# Finding the share of Ga replaced by Al that gives GaAs (zinc blende) the wanted density

Goal: find the share of Ga replaced by Al that brings the density of GaAs (zinc blende) to 3.7 g/cm³, give or take 0.1 g/cm³. Method: SCAN, code: VASP. The setup allows runs at 0, 25, 50, 75 and 100 % and at nothing in between.

We start at 50 % and get 4.5 g/cm³. Too high, but one point says nothing about the direction. A second run at 75 % gives 4.1 g/cm³.

A linear estimate from the last two runs points to about 100 %. We run at the closest available setting, 100 %, and get 3.7 g/cm³. The result lies within the tolerance, and we stop the search at this point.